This section locates the biaxial strain in the (0001) plane at which the calculated volume per atom of LiMo6Se8 (R-3) equals 19.65 Å³, within 0.05 Å³. All runs use PBEsol in VASP 6.6.1. The accessible settings are restricted to -4.5, -3, -1.5 and 0 %.

The search begins at −4.5 %, with a result of 18.65 Å³. The value obtained so far is too low. It is known that stretching a crystal usually gives it more volume, so the search moves to −1.5 % and obtains 19.29 Å³. A linear estimate from the last two points places the target near +0.2 %. We run the closest setting, 0 %, and obtain 19.67 Å³. This value falls inside the tolerance, which concludes the search.